Here the question is which of 8 crystals that contain indium gives a band gap of 4.157 eV. A deviation of 0.100 eV is allowed. The band gap is calculated candidate by candidate, using LDA in FLEUR MaX-R8.1. Before these calculations, the structures were relaxed. The method for that step was HSE06. No calculation is needed for the mean atomic mass. It is known for every candidate, as listed.

```
candidate           mean atomic mass (u)
GaInAg2O4 (P2/m)                    58.0
InAsO3 (R3m)                        47.5
BaCaInRuO6 (F-43m)                  48.9
InAsF6 (R-3)                        38.0
InAgO2 (R-3m)                       63.7
In2O3 (R-3c)                        55.5
InCuTe2 (I-42d)                    108.4
InSbF6 (R-3)                        43.8
```

Earlier results cover crystals that contain indium. In them, the band gap is mostly smaller where the mean atomic mass is higher. This helps decide which candidate to try.

The first candidate is InAsO3. Its band gap comes out at 2.473 eV. Too low. The next candidate needs a lower mean atomic mass. That is InAsF6, at 38.0 u. Its result is 4.098 eV. This is the crystal we were looking for.